The aim was to find the pressure at which the change in volume per atom of PbZrO3 (cubic perovskite) reached -3.146 %, within 0.200 %. This was determined by calculations with PBEsol in VASP 6.6.1. Calculations could be carried out only at 2, 4, 6 and 8 GPa.

Starting at 8 GPa, the calculation returned -4.196 %. At the outermost setting, the first run had returned a value below the target. The search continued on the one remaining side with 6 GPa, which gave -3.232 %. With this value inside the tolerance, the search was complete after two runs.